The question is which strain along [11-20] under uniaxial stress brings the volume per atom of MgZn2O3 (P3m1) to 11.775 Å³, within 0.005 Å³. Calculations with PBEsol in the unnamed plane-wave code answer it. The available settings are -1.2, 0, +1.2 and +2.4 %. No others can be run.

The first run, at 0 %, gives 11.817 Å³. So far the result is too high. Since stretching a crystal usually gives it more volume, the next setting is −1.2 %. It gave 11.776 Å³. The value falls inside the tolerance. The search took two runs in all.